Goal: among 15 crystals of three elements, find one with a minimum direct gap of 3.3 eV (tolerance 0.1 eV). Each candidate is calculated separately in VASP at the mBJ level. Relaxation of the structures was done separately, with PBE, before the runs listed here. Known mean atomic masses of the candidates:

```
candidate  structure  mean atomic mass (u)
Ca3WO6        P2_1/c                    40
ScGaO3            Cm                    33
CsAlH4          Pnma                    27
Ge2TeSe         R-3m                    88
Sc5AlN6           R3                    28
In2SeS        Pmn2_1                    85
SrCuF3          P2/m                    42
Ag3SI             R3                    97
Sc2InN3       I4/mmm                    41
Sr2Ta2O7       Fd-3m                    59
Bi2SiO5       Cmc2_1                    66
LiGaO2          Cmmm                    27
AgGaS2           R3m                    60
GaAlP2         P-4m2                    40
AgBiS2          R-3m                    95
```

Among crystals of three elements, a higher mean atomic mass mostly goes with a smaller minimum direct gap, according to earlier results. The choice follows this. The first calculation, for ScGaO3, gives 4.7 eV. The result is above target. Next comes AgGaS2, whose mean atomic mass is higher at 60 u, and it gives 2.0 eV. By a straight-line estimate the target lies at a mean atomic mass of about 47 u. Next is SrCuF3 (42 u), the closest left: 3.3 eV. Match found. The search ends with this crystal.